Search over pressure for a given minimum direct gap of HfPbSO2 (P4/mmm)

For HfPbSO2 (P4/mmm), the pressure is varied until the minimum direct gap is within 0.01 eV of 1.12 eV. The runs use LDA in VASP. Only the following settings can be computed: 0, 3, 6, 9 and 12 GPa.

Starting at 0 GPa, the result is 1.27 eV. The first run used the setting at one end of the range. Its value was too high. Only settings on one side are left, so 6 GPa is next. It gives 1.17 eV. Fitting a straight line to the last two results puts the target near 9.0 GPa. The run is made at 9 GPa, the nearest available setting, giving 1.12 eV. This meets the target within the tolerance. The search ends after three runs.